The task is to locate the strain along [010] under uniaxial stress for which the uniaxial stress of Mg3Zn3Al4N8 (C2) equals -2.391 GPa, with a tolerance of 0.500 GPa. All runs use MACE-MPA-0 in MACE 0.3.16. Runs can be carried out at -3, -1.5, +1.5 and +3 %, and at no other settings.

At +3 %, the initial calculation yields 4.495 GPa.

It is known that more stretching needs more tensile stress. With the current value too high, the search therefore continues at -1.5 %, where the result is -2.586 GPa. With this value inside the tolerance, no further runs are needed.